Among 9 crystals that contain rhodium, the aim was to find one whose longitudinal speed of sound is 4.57 km/s, give or take 0.10 km/s. Each candidate was calculated in turn with MACE-MPA-0, using MACE 0.3.16. From earlier calculations, the volume per atom of each candidate is as follows:

```
candidate     structure  volume per atom (Å³)
ZnCuRh4O8         F-43m                  11.5
GaRh5P           P4/mmm                  14.2
Li4MgRh2Pb          R3m                  16.1
CoCu2Ag2Rh3          P1                  14.3
RhRu3        Cu3Au type                  14.0
Zr3Al3Cu2Rh       P-62m                  17.2
Al2CoRh          P4/mmm                  12.6
Al3CoRhRu          Amm2                  13.0
Al2RhRu          P4/mmm                  13.6
```

For crystals that contain rhodium, previous results suggest that where the volume per atom is larger, the longitudinal speed of sound is mostly lower. I let that guide the search.

For Al2RhRu, the first candidate, the longitudinal speed of sound came out as 6.95 km/s. Since the result is above the target, I picked Li4MgRh2Pb, whose volume per atom is larger, at 16.1 Å³. It came out at 3.68 km/s. Being below the target, this pointed towards a smaller volume per atom, so I took GaRh5P next, with a volume per atom of 14.2 Å³, and got 5.66 km/s. With the result too high, I turned to CoCu2Ag2Rh3, which has a larger volume per atom (14.3 Å³), and obtained 4.56 km/s. So the answer is CoCu2Ag2Rh3, at 4.56 km/s, found in four runs.